I am searching 10 crystals of space group P3m1 for a band gap of 0.47 eV, within 0.07 eV, calculating one candidate at a time with RPBE in SIESTA. Before these runs, the structures were relaxed with PBE. Candidates with their mean atomic mass, known in advance:

| candidate | mean atomic mass (u) |
|---|---|
| SiC | 20 |
| Mg2ZnCdS4 | 44 |
| Zn2Cd2HgSe5 | 95 |
| TaNbVN3 | 61 |
| TaCrCo | 97 |
| AlGa5In2N8 | 45 |
| TaCoRe | 142 |
| TiTaCo | 96 |
| Mg2Cd2HgSe5 | 87 |
| Si5GeC6 | 24 |

For crystals of space group P3m1, earlier results suggest that when the mean atomic mass is higher, the band gap is mostly smaller. That guides my next pick.

1. Starting with SiC, I get a band gap of 1.80 eV.
2. Too high. I moved to Mg2Cd2HgSe5, whose mean atomic mass is higher (87 u), and got 0.55 eV.
3. A straight line through the last two results puts the target at a mean atomic mass of about 91 u. Among those left, Zn2Cd2HgSe5 comes nearest (95 u), and it gives 0.29 eV.

The search turns up nothing further. What I have so far, together with the rule behind the search, places the wanted mean atomic mass between 87 u and 95 u. I have no untried candidate in that range. My closest result remains 0.55 eV, for Mg2Cd2HgSe5.